The question for WMo2C3 (P-6m2) is at which pressure its lattice parameter a reaches 2.8723 Å, within 0.0010 Å. We are answering it with PBEsol calculations in VASP. We can carry out the calculations at 0, 3, 6 and 9 GPa, and at no other settings.

We started at 3 GPa and got 2.8875 Å.

Our current value is too high, and pressure usually shortens the lattice parameters. That tells us which side to search, so the next setting was 6 GPa, giving 2.8796 Å.

A straight line through the last two runs reaches the target at about 8.8 GPa. The nearest setting we can use is 9 GPa, which gives 2.8720 Å.

With that inside the tolerance, we can stop. The search used three runs altogether.

The runs above are summed up in the table that follows, in the order we ran them.

```
pressure (GPa)   a (Å)
3               2.8875
6               2.8796
9               2.8720
```